# How I found the biaxial strain in the (110) plane for a chosen band gap in Ga2HgSe4 (I-4)

At what biaxial strain in the (110) plane does Ga2HgSe4 (I-4) reach a band gap of 1.75 eV, within 0.01 eV? I worked it out with HSE06@PBE calculations in GPAW 26.7.0. For the structures I used r2SCAN relaxations done in advance, with a different method from the one used here. The only settings I can do runs at are -3, -2, -1 and 0 %.

First I tried 0 %. That gives 1.77 eV. With the first run placed at one end of the range of settings and its result too high, all remaining candidates lie on a single side. Among them, −1 % comes next, and it gives 1.75 eV. Since this is within the tolerance, I ended the search here.